Which of these 11 crystals that contain silicon has an effective hole mass of 1.69 mₑ, within 0.08 mₑ? The effective hole mass is calculated with r2SCAN in VASP, one candidate at a time. Each crystal structure had first been relaxed with PBE, and these calculations build on that.

For each candidate, the minimum direct gap is known from earlier calculations:

| candidate | structure | minimum direct gap (eV) |
|---|---|---|
| Si4GeC5 | Cm | 2.37 |
| Mg2SiSnN4 | I-4 | 2.80 |
| Si3N4 | P31c | 5.33 |
| Si2Ge3Sn | I-4m2 | 0.41 |
| Si2N2O | Cmc2_1 | 5.44 |
| Si2GeCO8 | P3 | 4.72 |
| Si2Ge3Sn | Imm2 | 0.67 |
| Si3SnC4 | R3m | 2.36 |
| ZrSi2GeO8 | P2/m | 1.97 |
| SiGeSn2O8 | Pmmm | 1.75 |
| TiSiO4 | I-4 | 4.63 |

As a guide, earlier results show that crystals that contain silicon with a larger minimum direct gap mostly have a larger effective hole mass.

The first candidate is Si2GeCO8, and its effective hole mass comes out as 1.99 mₑ. Since the result is above the target, a crystal with a smaller minimum direct gap comes next. TiSiO4, at 4.63 eV, gives 1.65 mₑ. The result falls within the tolerance, so this crystal is the answer and no more candidates need checking.